Searching crystals of space group Imm2 for a chosen density of states near the Fermi level

The search is for one of 11 crystals of space group Imm2 with a density of states near the Fermi level of 0.14 states/eV per atom, give or take 0.03 states/eV per atom. Each candidate is calculated in turn with PBE in SIESTA. Earlier calculations already give the volume per atom of each candidate, as listed below.

| candidate | volume per atom (Å³) |
|---|---|
| Al2In3Sb3N2 | 24.2 |
| TiNbWN3 | 10.3 |
| TiNiPt | 14.0 |
| TiNbCrN3 | 9.9 |
| Si4Ge3C3 | 15.6 |
| ScNbFe2Mo2 | 15.4 |
| CrCoCu | 11.2 |
| Ga3Bi2P | 29.2 |
| TiNbMoN3 | 10.3 |
| Ti2NbCN2 | 10.3 |
| CoNiMoSi6 | 14.1 |

Earlier results for crystals of space group Imm2 offer a useful guide: those with a larger volume per atom mostly have a lower density of states near the Fermi level. The first candidate is TiNiPt, with a density of states near the Fermi level of 0.71 states/eV per atom. The result is above the target, so we turn to a crystal with a larger volume per atom, namely Al2In3Sb3N2 (24.2 Å³), which gives 0.15 states/eV per atom. This crystal fits the target of 0.14 states/eV per atom, and the search ends here.